### Search over biaxial strain in the (0001) plane for a target volume per atom of AlInCu2O4 (P-3m1)

Which biaxial strain in the (0001) plane gives AlInCu2O4 (P-3m1) a volume per atom of 11.349 Å³, within 0.020 Å³? Runs with PBEsol in VASP 6.6.1 settle it. Only -2.4, -1.6, -0.8 and 0 % are available as settings for the runs.

A first calculation at 0 % yields 11.761 Å³. So far the result is too high, and stretching a crystal usually gives it more volume. The search therefore moves to -1.6 % and obtains 11.478 Å³.

A straight line through the last two results points to roughly -2.33 %. We take -2.4 %, the nearest setting available, and get 11.336 Å³. The result is close enough to 11.349 Å³, and the search ends here.